This section describes a search for the share of Ge replaced by C at which the calculated longitudinal speed of sound of SiGe (zinc blende) equals 8.95 km/s within 0.30 km/s. All runs used PBEsol as implemented in GPAW 26.7.0. Runs are available at 0, 25, 75 and 100 % and at no other settings.

The initial setting of 25 % results in 6.85 km/s.

The result is under the target. A second calculation at 100 %, performed to find out which direction to follow, gives 12.11 km/s.

A straight line through the last two runs reaches the target at about 55 %. The nearest available setting is 75 %, which gives 9.14 km/s.

As this falls within the tolerance, the search stops, having taken three runs in total.